## Finding the biaxial strain in its plane for a target minimum direct gap in W2MoSe3S3 (single layer)

We look for the biaxial strain in its plane at which W2MoSe3S3 (single layer) has a minimum direct gap of 2.73 eV. A deviation of up to 0.02 eV is accepted. The calculations use PBE0@PBE in GPAW. The structures used here were not relaxed with the same method. Their relaxation had been done with PBE. Calculations are available only at 0, +1, +2 and +3 %.

The search starts at 0 %. The result is 2.89 eV. With the starting setting at the edge of what is available and its result above the target, the search can only proceed in one direction. It moves to +1 %, where the calculation returns 2.74 eV. The result falls inside the tolerance. The search is complete.